# Selection of crystals that contain copper by density

This search looked among 10 crystals that contain copper for one with a density of 10.72 g/cm³, within 0.20 g/cm³. Candidates were calculated one after another using PBEsol in Quantum ESPRESSO.

Each candidate's mean atomic mass was known beforehand, as listed here.

| candidate | mean atomic mass (u) |
|---|---|
| Ta2CuRu (I4/mmm) | 131.6 |
| NiCu2 (I4/mmm) | 61.9 |
| Ti3Cu7Mo3 (R3m) | 67.4 |
| Ni6Cu2AuSn3 (P-3m1) | 86.0 |
| ZrCuSiAs (P4/nmm) | 64.4 |
| In2NiCu2Au (P3m1) | 102.1 |
| LiCu2Si (Heusler) | 40.5 |
| CoNi2Cu (P2/m) | 60.0 |
| Al3Cu (P-3m1) | 36.1 |
| Cu2AgRh (P2/m) | 84.5 |

Candidates were chosen using a trend seen in earlier results for crystals that contain copper, where a higher mean atomic mass mostly came with a higher density.

The search began with In2NiCu2Au, whose density came out as 11.31 g/cm³. The result was above the target, and the next candidate was chosen with a lower mean atomic mass. This was Ni6Cu2AuSn3 (86.0 u), which gave 10.74 g/cm³. The search ended here, since this crystal was the one being looked for.